Question: at which pressure does the lattice parameter c of Mg3ZnO4 (P4/mmm) reach 8.4015 Å, within 0.0080 Å? Answered with PBE calculations in SIESTA. Calculations can be done at 0, 2.5, 5 and 10 GPa only.

At 0 GPa the calculation gives 8.5721 Å. The value so far is too high. Since pressure usually shortens the lattice parameters, the next setting is 2.5 GPa, which gives 8.5265 Å. Drawing a straight line through the last two results gives about 9.4 GPa. 10 GPa is the nearest setting and yields 8.4032 Å. That lies close enough to the target of 8.4015 Å, and the search stops here after three runs.